It is asked at which pressure the band gap of BaClF (P4/nmm) reaches 5.60 eV, within 0.01 eV. The question is answered by calculations with PBEsol+D3 in SIESTA 5.4.2. The settings open to calculation are restricted to 0, 0.5, 1 and 2 GPa.

The first run, at 0 GPa, gives 5.67 eV. A value that is too high was obtained in the first run, which used the end point of the range of settings. The remaining settings all lie on one side of it, and 1 GPa is taken next. It gives 5.63 eV.

A straight line through the last two runs reaches the target at about 1.75 GPa. The nearest available setting is 2 GPa, which gives 5.58 eV. No setting meets the tolerance. The settings 1 GPa and 2 GPa are neighbours, and their results enclose the target of 5.60 eV without either coming close enough. Of the two, 2 GPa comes closest, giving 5.58 eV. Interpolating linearly between them, the target would be reached at about 1.60 GPa.

For reference, the runs are summarised below in the sequence in which they were made.

```
pressure (GPa)  band gap (eV)
0                        5.67
1                        5.63
2                        5.58
```